### Adjusting the biaxial strain in the (001) plane to set the band gap of WO3 (ReO3 type)

Calculations at the PBEsol level in ABINIT were used to locate the biaxial strain in the (001) plane at which WO3 (ReO3 type) attains a band gap of 0.559 eV, to within 0.004 eV. Runs can be carried out only at -1.5, -0.75, 0, +0.75 and +1.5 %, with no intermediate settings.

Starting at 0 %, we obtain 0.601 eV. As the value exceeds the target and one run alone gives no indication of direction, we tried +1.5 % next and obtained 0.516 eV.

The linear estimate based on the last two runs is about +0.74 %, and the closest setting that can be used, +0.75 %, gives 0.558 eV. Since this is within the tolerance, the search is complete after three runs.